Using LDA in the unnamed plane-wave code, I searched for the biaxial strain in the (001) plane that brings the density of Mn2CrGaN (P4/mmm) to 8.219 g/cm³, within 0.020 g/cm³. The available settings are -3, -2, -1 and 0 %. No runs are possible between or beyond these values.

The search began at 0 %, with a result of 7.986 g/cm³.

At this point the result was too low. It is known that stretching a crystal usually lowers its density, and that told me which side to search on. The next setting was -1 %, with a result of 8.106 g/cm³.

A linear estimate from the last two runs points to about -1.9 %. I used -2 %, the closest available setting, and it gave 8.229 g/cm³.

Since this lies within the tolerance, no further runs were needed. The search took three runs in total.